A crystal with a chosen transverse speed of sound from among crystals of space group Imm2 that contain sulfur

Which of 11 crystals of space group Imm2 that contain sulfur has a transverse speed of sound of 2.693 km/s, within 0.040 km/s? Calculations with MACE-MPA-0 in MACE 0.3.16 answer this, one candidate at a time.

As a starting point, the following table lists the mean nearest-neighbour distance for each candidate, as known from earlier calculations.

| candidate | mean nearest-neighbour distance (Å) |
|---|---|
| Hf2SeS3 | 2.571 |
| CdHg2S3 | 2.584 |
| Mg2CdSe2S | 2.531 |
| Zn2CdTeS2 | 2.465 |
| MnCrS2 | 2.492 |
| Zn2Hg2PbS5 | 2.466 |
| MgZn2TeS2 | 2.454 |
| Mg2Zn2CdS5 | 2.428 |
| TaReTe2S2 | 2.519 |
| Zn7SeS6 | 2.366 |
| Mn2CdSe2S | 2.511 |

Earlier results for crystals of space group Imm2 that contain sulfur show that those with a larger mean nearest-neighbour distance mostly have a lower transverse speed of sound. This guides the choice among the candidates.

Taking TaReTe2S2 as the first candidate, we obtain a transverse speed of sound of 1.725 km/s. Since the result falls short of the target, we turn to a smaller mean nearest-neighbour distance and take Zn7SeS6, with 2.366 Å, which gives 2.699 km/s. With this value inside the tolerance, the crystal in question has been found.